The question is which of 13 crystals of space group R3m reaches a minimum direct gap of 1.3 eV, within 0.1 eV. Each candidate is calculated in turn, with MS2 in GPAW. The crystal structures were relaxed beforehand with PBE+D3(BJ), a different method. Each candidate's mean atomic mass is already available:

| candidate | mean atomic mass (u) |
|---|---|
| InSbTe2S | 104.8 |
| WS2 | 82.7 |
| MoTeSe | 100.8 |
| MoS2 | 53.4 |
| GaTe | 98.7 |
| InSbSe3 | 94.7 |
| BiSbS3 | 85.4 |
| GaSe | 74.3 |
| Al2SeS | 41.2 |
| GaS | 50.9 |
| WSeS | 98.3 |
| GaInSeS | 73.9 |
| MoSeS | 69.0 |

For crystals of space group R3m, earlier results link mean atomic mass and minimum direct gap. A higher mean atomic mass mostly comes with a smaller minimum direct gap. The choice below follows this.

InSbTe2S is calculated first. The minimum direct gap is 1.0 eV.

Below the target. Next candidate: InSbSe3, with a lower mean atomic mass of 94.7 u. Result: 0.5 eV.

InSbSe3 moved the value away from the target, against the rule of thumb. The mean atomic mass alone does not decide the result. The search continues. Since the value falls short, the search moves to MoSeS, whose mean atomic mass of 69.0 u is lower. It gives 1.6 eV.

A straight line through the last two results puts the target at a mean atomic mass of about 76.0 u. Closest among those left is GaSe (74.3 u), which gives 1.3 eV.

This is the crystal we were looking for. No further candidate is needed.